Search over 10 crystals of space group Pmn2_1. Target density: 4.311 g/cm³ within 0.200 g/cm³. Each candidate is a separate PBEsol calculation in SIESTA. The mean atomic mass is already known for every candidate:

```json
[
  {"candidate": "Au3PS4", "mean atomic mass (u)": 94},
  {"candidate": "Mg2GaAgS4", "mean atomic mass (u)": 44},
  {"candidate": "TiPtSi2", "mean atomic mass (u)": 75},
  {"candidate": "HfTiSi2", "mean atomic mass (u)": 71},
  {"candidate": "RuAsN", "mean atomic mass (u)": 63},
  {"candidate": "Zn2GaAgS4", "mean atomic mass (u)": 55},
  {"candidate": "GaAlAs2", "mean atomic mass (u)": 62},
  {"candidate": "CoPdSi2", "mean atomic mass (u)": 55},
  {"candidate": "Ga4CdAu", "mean atomic mass (u)": 98},
  {"candidate": "Si3Sn", "mean atomic mass (u)": 51}
]
```

For crystals of space group Pmn2_1, earlier results link mean atomic mass and density. A higher mean atomic mass mostly means a higher density. The next candidate is chosen on that basis.

RuAsN is calculated first. It gives 8.439 g/cm³. The result is above the target. Mg2GaAgS4 has a lower mean atomic mass (44 u) and is tried next. It gives 3.312 g/cm³. By a straight line through the last two points, the target lies at a mean atomic mass of about 48 u. The next pick is Si3Sn (51 u), which gives 3.581 g/cm³. That is too low. Next comes a crystal with a higher mean atomic mass: Zn2GaAgS4, at 55 u. It gives 4.411 g/cm³. This is the crystal that was looked for. The search ends here.